Which thickness of a hydrogen-capped film with (001) faces gives Si (diamond) an ionisation energy of 5.16 eV, to within 0.04 eV? r2SCAN runs in VASP 6.6.1 settle this. The accessible settings are limited to 4.1, 6.8, 9.5 and 12.2 Å.

At 9.5 Å the first run gives 5.26 eV. Since the value is too high and the direction is not yet known, the next run is at 6.8 Å. It gives 5.47 eV. The change moved away from the target, so the next run is on the other side, at 12.2 Å. It gives 5.14 eV. This lies within the tolerance of the target, so no further run is needed. Total: three runs.